**Which biaxial strain in the (0001) plane gives GeSb4Te7 (P-3m1) the wanted strain normal to the plane**

The strain normal to the plane of GeSb4Te7 (P-3m1) is to be brought to 1.250 % (tolerance 0.300 %) by varying the biaxial strain in the (0001) plane. Each run uses r2SCAN+rVV10 in VASP 6.6.1. The calculations can be done at -2.4, -1.2, +1.2 and +2.4 % and at no other settings.

Initial setting +2.4 %. Result: -2.691 %. So far the value is too low. The next run uses +1.2 %, chosen because a crystal that is stretched in a plane usually gets thinner across it. It gives -1.326 %. From a linear estimate through the last two points, the target lies at about -1.1 %. The nearest setting available is -1.2 %, which gives 1.313 %. The target was 1.250 %, and this result is within tolerance. Done.